**Search among crystals that contain europium for a wanted maximum atomic spin moment**

The task was to find which of 9 crystals that contain europium had a maximum atomic spin moment of 6.564 μB, within 0.005 μB. The maximum atomic spin moment was calculated with PBEsol in VASP for one candidate at a time.

We started from the mean nearest-neighbour distance of the candidates, which earlier calculations had already provided, as given below.

| candidate | mean nearest-neighbour distance (Å) |
|---|---|
| EuSnCl2O2 (P4mm) | 2.46 |
| Eu3In4Pt4 (I-43m) | 2.75 |
| EuTiO3 (I4/mcm) | 2.07 |
| CaEuTi2O6 (P4/mmm) | 2.09 |
| BaEuTi2O6 (P4/mmm) | 2.11 |
| EuRhGe3 (I4mm) | 2.55 |
| EuPb3 (P4/mmm) | 3.42 |
| EuZn2Ge2 (P4/nmm) | 2.63 |
| SrEuTi2O6 (P4/mmm) | 2.10 |

The choice of the next candidate followed earlier results for crystals that contain europium, in which a larger mean nearest-neighbour distance was mostly accompanied by a larger maximum atomic spin moment. The search began with EuSnCl2O2. Its maximum atomic spin moment was calculated as 6.215 μB. With the result too low, we chose EuPb3, whose mean nearest-neighbour distance of 3.42 Å was larger. Its calculation gave 6.564 μB. This crystal met the requirement, and no further candidates were checked.